## On the pressure required for a prescribed lattice parameter a of FeCu6GeS8 (F-43m)

Using GPAW at the PBEsol level, we search for the pressure at which the lattice parameter a of FeCu6GeS8 (F-43m) equals 10.060 Å within 0.030 Å. The available runs are restricted to settings of 0, 5, 10 and 20 GPa.

The search starts at 0 GPa and returns 10.360 Å. The current value is too high. As pressure usually shortens the lattice parameters, the appropriate next setting is 5 GPa, for which the calculation returned 10.191 Å. A straight line through the last two runs reaches the target at approximately 8.9 GPa. The nearest available setting, 10 GPa, gives 10.039 Å. This value lies within the tolerance, and the search therefore ends after three runs.